Using VASP with r2SCAN, we search for the biaxial strain in the (001) plane at which the mean nearest-neighbour distance of CoNi2PtSi4 (Pm) equals 2.2938 Å within 0.0009 Å. Calculations can only be run at the following settings: -2, -1, 0, +1 and +2 %.

We start at 0 %, which gives 2.2851 Å. At this stage the value is too low. We know that stretching a crystal usually moves its atoms apart, so we move to +2 % and obtain 2.2932 Å. This result is close enough to the target, so no further runs are needed.